For 16 crystals of space group P4/nmm that contain oxygen, the volume per atom is computed one by one with PBE using the unnamed plane-wave code, until a value of 25.4 Å³ within 0.6 Å³ is found.

The candidates are listed below together with their known mean atomic mass.

```
candidate  mean atomic mass (u)
LaNbO                      82.6
AlO                        21.5
SrO                        51.8
TaO                        98.5
ZnO                        40.7
Sn2PbO3                    82.1
Sn3O2                      77.6
BeCdO2                     38.4
Bi3O                      160.7
Mg3SnO4                    32.0
GeSn2O3                    59.7
La2Ta2O                   131.1
GdSeO                      84.1
SnO                        67.4
SnPb2O3                    96.9
InBi3O                    151.6
```

In earlier results for crystals of space group P4/nmm that contain oxygen, the mean atomic mass and the volume per atom mostly rise together: a higher mean atomic mass is accompanied by a larger volume per atom. The choice of candidates follows this trend.

A first calculation is made for Sn2PbO3, giving 20.4 Å³. As the value lies below the target, La2Ta2O is selected, having a higher mean atomic mass of 131.1 u. It gives 25.8 Å³. The search is ended here, since this crystal is the one sought. It was found after two runs.